Screening crystals of space group Pnma by density

Using PET-OMat-S+D3(BJ) in UPET, we calculate the density of 11 crystals of space group Pnma one at a time until one reaches 6.2 g/cm³, within 0.1 g/cm³.

The table lists the mean atomic mass of each candidate, which we already know.

| candidate | mean atomic mass (u) |
|---|---|
| HgSe | 140 |
| CaSnO3 | 41 |
| CdSnO3 | 56 |
| LaInSe3 | 98 |
| H4CN2O | 8 |
| HgS | 116 |
| Sb2Te3 | 125 |
| HgO | 108 |
| SrZrO3 | 45 |
| SbSI | 94 |
| MoTeSe | 101 |

The choice follows a trend seen in earlier results for crystals of space group Pnma. Those with a higher mean atomic mass mostly have a higher density.

1. For H4CN2O, our first candidate, the density is 1.5 g/cm³.
2. Since the value lies below the target, we move to a higher mean atomic mass and take LaInSe3, at 98 u. It yields 6.3 g/cm³.

With this crystal the search is complete after two runs, since it is the one we are looking for.